**The strain along [11-20] under uniaxial stress at which Sr2Au2AsP (P-6m2) reaches a target volume per atom**

For Sr2Au2AsP (P-6m2), we search for the strain along [11-20] under uniaxial stress that gives a volume per atom of 24.63 Å³, within 0.02 Å³, using MACE-MPA-0 as implemented in MACE. We compute this quantity only at -1.2, 0, +1.2 and +2.4 %.

At -1.2 %, the calculation yields 24.25 Å³. So far the value is too low. The known trend that stretching a crystal usually gives it more volume points toward 0 %, and the run there produces 24.37 Å³. A straight line through the last two runs reaches the target at about +2.6 %. The nearest available setting, +2.4 %, gives 24.63 Å³. With this value inside the tolerance around the target of 24.63 Å³, the search concludes.